Goal: among 10 crystals of three elements, find one with a Debye temperature of 222.3 K within 20.0 K. Each candidate is calculated in turn with PET-OMAD-S using UPET 0.3.1.

Listed below is the mean nearest-neighbour distance for each candidate, taken from earlier calculations.

\begin{tabular}{lrr}
\hline
candidate & structure & mean nearest-neighbour distance (Å) \\
\hline
ZrGeC2 & P3m1 & 2.0322 \\
AlGa2As3 & Cmc2\_1 & 2.4512 \\
LiCoSe2 & R-3m & 2.4583 \\
ScAlN2 & P3m1 & 1.9405 \\
ZrTiC2 & P-6m2 & 1.9859 \\
ZnHgPd6 & P-6m2 & 2.7436 \\
WMoO5 & Amm2 & 1.8960 \\
TaWO4 & Cmmm & 1.9864 \\
ZnGa2Se4 & I-4 & 2.4269 \\
InCuAg2 & P3m1 & 2.7256 \\
\hline
\end{tabular}

For crystals of three elements, a larger mean nearest-neighbour distance has mostly gone with a lower Debye temperature in earlier results. The choice is guided by that.

Starting with TaWO4 gives 503.5 K. Too high. Turning to a larger mean nearest-neighbour distance, the next candidate is LiCoSe2 (2.4583 Å), which gives 307.3 K. From the last two results, a straight line points to a mean nearest-neighbour distance near 2.6627 Å. Running InCuAg2, at 2.7256 Å, gives 216.3 K. With a result matching 222.3 K, this crystal is the one looked for. It took three runs.